For InAlN2 (P3m1), the biaxial strain in the (0001) plane is sought at which the longitudinal speed of sound equals 6.808 km/s within a tolerance of 0.010 km/s. The calculations are done with PBEsol in Quantum ESPRESSO. Only the settings -1.6, -0.8, 0, +0.8 and +1.6 % are available for the runs.

A first run is made at 0 %. It gives 6.938 km/s. The value is too high, but the direction in which to move is not yet known. A second run is therefore made at +0.8 %, giving 6.876 km/s. Drawing a straight line through the last two points puts the target near +1.68 %. The next run is therefore made at +1.6 %, the nearest available setting, and gives 6.810 km/s. This is within the tolerance, and the search ends here.

A complete list of the runs, given in the order in which they were performed, is provided in the table below.

```
strain (%)	longitudinal speed of sound (km/s)
0	6.938
0.8	6.876
1.6	6.810
```